## Choosing the biaxial strain in the (001) plane that gives Y2ScInN4 (P2/m) its target minimum direct gap

The minimum direct gap of Y2ScInN4 (P2/m) is to be brought to 0.747 eV, within 0.005 eV, by choosing the biaxial strain in the (001) plane. Each run is a PBE calculation in GPAW. Structural relaxation had been carried out beforehand with PBEsol. The available settings are -2.4, -1.6, -0.8 and 0 %. Runs cannot be performed anywhere else.

At 0 % the result is 0.813 eV. The first run, at the outermost setting, gave a value that is too high. With that, the search can only move in one direction. Next comes -0.8 %, with a result of 0.787 eV. A straight line through the last two runs reaches the target at about -2.03 %. The nearest available setting is -2.4 %, which gives 0.705 eV. A linear estimate from the last two runs puts the target near -1.58 %. We take the closest setting, -1.6 %, and obtain 0.750 eV. This falls within the tolerance, which ends the search.